The question is at which strain along [001] under uniaxial stress the mean nearest-neighbour distance of Zr2N (rutile) reaches 2.2715 Å, within 0.0010 Å. Calculations with r2SCAN in VASP 6.6.1 answer it. The available settings are limited to 0, +1.2, +2.4 and +3.6 %.

The search starts at +1.2 %. The result is 2.2631 Å.

The value so far is too low. The direction of change is not yet known. A run at 0 % is made to find it. It gives 2.2709 Å. This is within the tolerance of the target. The search stops here.